Tuning the volume per atom of ZnO2 (Pa-3) by biaxial strain in the (110) plane

Which biaxial strain in the (110) plane gives ZnO2 (Pa-3) a volume per atom of 9.666 Å³, within 0.008 Å³? This is determined with r2SCAN+D4 in the unnamed plane-wave code. The settings open to calculation are -0.5, 0, +0.5 and +1 %, and no others.

A first run at 0 % yields 9.561 Å³. So far the result is too low, and because stretching a crystal usually gives it more volume, the search moves to +1 %: 9.669 Å³. The result is within the tolerance, and the search stops. Interpolation between the runs puts exactly 9.666 Å³ at about +0.972 %.